The question was which pressure brings the change in volume per atom of SrTiO3 (Amm2) to -1.351 %, give or take 0.100 %. I answered it with PBE runs in SIESTA. We can only run it at 1.5, 3, 4.5 and 6 GPa.

The first run, at 3 GPa, gave -2.151 %. The value was too low. With one point I didn't know the direction, so I tried 6 GPa. That gave -3.658 %. Drawing a straight line through the last two points gives about 1.4 GPa. The closest I could run was 1.5 GPa, which gave -1.323 %. This lies within the tolerance of the target. The search took three runs.